## A target formation energy among crystals of space group Pmn2_1

Here the search runs over 11 crystals of space group Pmn2_1, seeking a formation energy of −0.92 eV/atom within 0.03 eV/atom. We compute one candidate at a time, with r2SCAN in VASP 6.6.1.

Earlier calculations give the following values of mean nearest-neighbour distance for the candidates.

\begin{tabular}{lr}
\hline
candidate & mean nearest-neighbour distance (Å) \\
\hline
TiWO5 & 1.8099 \\
MnCu2SiS4 & 2.2096 \\
InPd2As & 2.5913 \\
InPd2Sb & 2.6771 \\
Mg3Zn3Se4S2 & 2.4299 \\
InPd2P & 2.5068 \\
NbHN & 1.9842 \\
CdAg2GeS4 & 2.3389 \\
In2AsN & 2.2900 \\
Al2PN & 2.0159 \\
PdPtSiGe & 2.4492 \\
\hline
\end{tabular}

For crystals of space group Pmn2_1, previous results suggest that the formation energy is mostly higher where the mean nearest-neighbour distance is larger. The choice is guided by this.

Our first choice is InPd2P. Its formation energy is −0.47 eV/atom.

To bring the value down, we pick CdAg2GeS4, whose mean nearest-neighbour distance of 2.3389 Å is smaller. This yields −0.45 eV/atom.

This is a step in the wrong direction: CdAg2GeS4 departs from the target despite the rule of thumb. So the mean nearest-neighbour distance does not decide everything, and we carry on. To bring the value down, we pick MnCu2SiS4, whose mean nearest-neighbour distance of 2.2096 Å is smaller. This yields −0.73 eV/atom.

The result lies above the target. We therefore move to Al2PN, with a smaller mean nearest-neighbour distance of 2.0159 Å, and obtain −0.92 eV/atom.

The search is therefore over: this crystal meets the requirement.